### Among crystals that contain germanium: a crystal with a specified band gap

Target: a band gap of 3.863 eV, within 0.200 eV, among 16 crystals that contain germanium. Each candidate is calculated in turn using G0W0@PBE in VASP 6.6.1. Before the calculations, the structures were relaxed using PBEsol.

Listed below is the mean atomic mass of each candidate, known beforehand.

| candidate | mean atomic mass (u) |
|---|---|
| SrLi2GeS4 (I-42m) | 38 |
| SiGe3 (Pmn2_1) | 61 |
| GeSnO4 (P2_1/c) | 43 |
| SiGe2SnO8 (Pm) | 35 |
| Si2Ge3Sn (I-4m2) | 65 |
| ScTaSiGeO8 (I-4m2) | 38 |
| Ti4Ni4SiGe3 (P-43m) | 56 |
| TiGe (zinc blende) | 60 |
| SiGeSn2O8 (P2/m) | 39 |
| ZrHfTiGeO8 (Pm) | 43 |
| SiGeSnPbO8 (P2) | 46 |
| Ti2Ni2SiGe (P-4m2) | 52 |
| Si3GeC4 (P-43m) | 26 |
| ZrHfSiGeO8 (Pm) | 42 |
| SiGeO4 (I-4) | 27 |
| RuGe (zinc blende) | 87 |

For crystals that contain germanium, earlier data link a higher mean atomic mass to a smaller band gap in most cases, and this steers the selection.

1. First comes SiGeO4. Its band gap is 7.888 eV.
2. The last result is too high, so a crystal with a higher mean atomic mass comes next: Ti4Ni4SiGe3, at 56 u. It gives 1.018 eV.
3. As the value is below the target, SiGe2SnO8 is chosen next for its lower mean atomic mass of 35 u. It yields 3.742 eV.

The result is close enough to the target, and the search among crystals stops here.